At which share of Bi replaced by Sb does the lattice parameter c of Bi2Se2S (R-3m) reach 9.8654 Å, within 0.0070 Å? Calculations with r2SCAN+D3(BJ) in the unnamed plane-wave code answer this. Only the values 0, 25, 50, 75 and 100 % can be sampled in the calculations.

The first run, at 25 %, gives 9.9023 Å. The value is too high. With one run, the direction is not yet known. A second run at 75 % gives 9.8414 Å. A straight line through the last two runs reaches the target at about 55 %. The nearest available setting is 50 %, which gives 9.8688 Å. This result lies close enough to the target of 9.8654 Å. The search stops after three runs.